Which pressure gives Cd4SiSnO8 (P2/m) a mean nearest-neighbour distance of 2.0238 Å? We accept results within 0.0009 Å. The calculations use VASP 6.6.1 with r2SCAN. The available settings are 0, 1.5, 3, 4.5 and 6 GPa. Runs at any other setting are not possible.

The first run, at 0 GPa, gives 2.0363 Å. With the value too high, and knowing that pressure usually brings the atoms closer together, we choose 1.5 GPa. This run gives 2.0314 Å. By a straight line through the last two runs, the target lies near 3.8 GPa. The nearest setting is 4.5 GPa. It yields 2.0222 Å. The target lies between the results at 1.5 GPa and 4.5 GPa. So we try 3 GPa, which lies between them. It gives 2.0267 Å. No setting meets the target. The target of 2.0238 Å lies between the results for 3 GPa and 4.5 GPa, which are neighbours. Neither result is within the tolerance. The closest is 4.5 GPa, with 2.0222 Å. A straight line between the two results reaches 2.0238 Å at about 4.0 GPa.